We look for the share of Sr replaced by Ba at which SrO2 (Cmcm) has a lattice parameter a of 5.253 Å. A deviation of up to 0.008 Å is accepted. Each run is a HISS calculation with the unnamed plane-wave code. Runs are only possible at 0, 6.25, 12.5 and 25 %.

Run 1 is at 6.25 % and gives 5.218 Å.

The result lies below the target. A second run at 12.5 % should show the direction. It gives 5.258 Å.

The result falls within the tolerance. The search is done, with two runs in total.